Using PET-OMat-S in UPET 0.3.1, we calculate the surface energy of 8 films with (10-11) faces that contain germanium one after the other until one of them comes within 0.05 J/m² of 0.84 J/m². The candidates and their mean nearest-neighbour distance, as known from earlier calculations, are these:

| candidate | crystal structure | film | mean nearest-neighbour distance (Å) |
|---|---|---|---|
| GeSb2Te4(10-11) | R-3m | 11.2 Å | 2.89 |
| NbFe6Ge6(10-11) | P6/mmm | 11.5 Å | 2.48 |
| LiFe6Ge4(10-11) | R-3m | 8.4 Å | 2.44 |
| NbCo6Ge6(10-11) | P6/mmm | 11.2 Å | 2.42 |
| CaAl2Ge2(10-11) | P-3m1 | 9.7 Å | 2.62 |
| GeBi2Te2Se2(10-11) | R-3m | 10.7 Å | 2.79 |
| TiCo6Ge6(10-11) | P6/mmm | 11.4 Å | 2.41 |
| VCo6Ge6(10-11) | P6/mmm | 11.2 Å | 2.40 |

In films with (10-11) faces that contain germanium, as earlier results show, the surface energy mostly decreases as the mean nearest-neighbour distance becomes larger. This served as our guide in the search.

For NbCo6Ge6(10-11), the first candidate, the calculated surface energy is 1.42 J/m². To bring the value down, we take CaAl2Ge2(10-11), which has a larger mean nearest-neighbour distance (2.62 Å). This gives 0.86 J/m². This is the crystal we were looking for, so the search ends here.